## Results of the work function search over films with (11-20) faces

Which of the 13 films with (11-20) faces has a work function of 3.621 eV, give or take 0.060 eV? I checked one candidate at a time with PBEsol calculations in GPAW 26.7.0.

I have listed the mean nearest-neighbour distance for every candidate below, as known from earlier calculations.

```
candidate	crystal structure	film	mean nearest-neighbour distance (Å)
IrMo(11-20)	WC type	9.6 Å	2.622
Y2PdPtBi2(11-20)	R3m	9.4 Å	2.781
SiGeC(11-20)	P3m1	5.0 Å	1.962
SiC2(11-20)	P-3m1	7.3 Å	1.596
LiIr(11-20)	WC type	7.9 Å	2.557
TiMoC2(11-20)	R-3m	4.5 Å	2.080
CdSn2As2(11-20)	R-3m	6.1 Å	2.693
TiAl(11-20)	WC type	5.7 Å	2.687
Zr2Hf3W5C5(11-20)	–	8 Å, Zr at the surface	2.101
YSc(11-20)	WC type	5.2 Å	3.176
Mn2BiAs(11-20)	P-6m2	5.7 Å	2.528
Si2GeC(11-20)	R3m	10.0 Å	2.020
Ti2Pt2SiGe(11-20)	R3m	4.2 Å	2.440
```

The guide here was a trend from earlier results for films with (11-20) faces, in which a larger mean nearest-neighbour distance mostly comes with a smaller work function.

Starting with Mn2BiAs(11-20), I got a work function of 4.402 eV. Too high, so I picked YSc(11-20), whose mean nearest-neighbour distance of 3.176 Å is larger. Its result was 3.010 eV. The last two results, joined by a straight line, point to a mean nearest-neighbour distance of about 2.892 Å. Among those left, Y2PdPtBi2(11-20) is closest with 2.781 Å. Its result was 3.620 eV. That puts it within the tolerance, so I stopped the search with this crystal.